**Mg4Zn3O7 (R-3m): band gap against biaxial strain in the (0001) plane**

The task is to find the biaxial strain in the (0001) plane for which the band gap of Mg4Zn3O7 (R-3m) equals 1.81 eV, allowing 0.01 eV. Runs are done with PBE in the unnamed code. We are restricted to -1.2, 0, +1.2 and +2.4 %. Any other setting cannot be run.

The first calculation, at 0 %, comes out at 1.85 eV. Too high so far, and one run does not show which way to move. Second run at +1.2 %: 1.81 eV. That meets the target of 1.81 eV within tolerance. No further runs needed.